At which biaxial strain in the (0001) plane does the density of MoB2 (P6/mmm) reach 7.75 g/cm³, within 0.01 g/cm³? We answer this with PET-OMAD-S calculations in UPET 0.3.1. The search is limited to -3, -2, -1 and 0 %. Runs at other settings are not possible.

The first run, at -1 %, gives 7.61 g/cm³. Because stretching a crystal usually lowers its density, a result that is too low calls for a move toward -3 %. That run gives 7.75 g/cm³. This is within the tolerance, so the search ends.